Find which of 15 crystals of space group P3m1 has a minimum direct gap within 0.10 eV of 3.94 eV. Each candidate is calculated in turn, using PBE0@PBE in GPAW. Structural relaxation had been carried out beforehand with LDA. The table gives the known mean atomic mass of each candidate.

| candidate | mean atomic mass (u) |
|---|---|
| Al3AsP2 | 36.30 |
| ZnCd5Te6 | 116.09 |
| B3SbAsP | 43.35 |
| Zn2CdO3 | 48.53 |
| MgCdTe2 | 97.98 |
| MgZn2O3 | 33.84 |
| GaAlN2 | 31.18 |
| Ga7InN8 | 44.68 |
| Al2InSb3 | 89.01 |
| Cd8SeS7 | 75.17 |
| ZnHgS2 | 82.52 |
| AlGa2N3 | 34.74 |
| Zn2CdTe3 | 104.33 |
| Zn8SeS7 | 51.65 |
| Mg3ZnO4 | 25.29 |

Among crystals of space group P3m1, a higher mean atomic mass has mostly gone with a smaller minimum direct gap in earlier results, and we use this to choose.

Starting with GaAlN2, the calculated minimum direct gap is 5.06 eV.

The value is too high. Moving to a higher mean atomic mass, Cd8SeS7 (75.17 u) gives 2.47 eV.

Linearly, the target corresponds to a mean atomic mass of about 50.20 u. Among the remaining crystals, Zn8SeS7, with 51.65 u, is nearest. It gives 3.66 eV.

The linear estimate for the mean atomic mass is about 46.12 u. The nearest candidate left is Ga7InN8 (44.68 u), giving 2.76 eV.

Ga7InN8 does not follow the rule of thumb: its result lies further from the target. Other factors besides the mean atomic mass matter, and we continue. Since the value falls short of the target, we choose a lower mean atomic mass: MgZn2O3 (33.84 u), which gives 3.87 eV.

That is close enough to the target, so this crystal is the answer.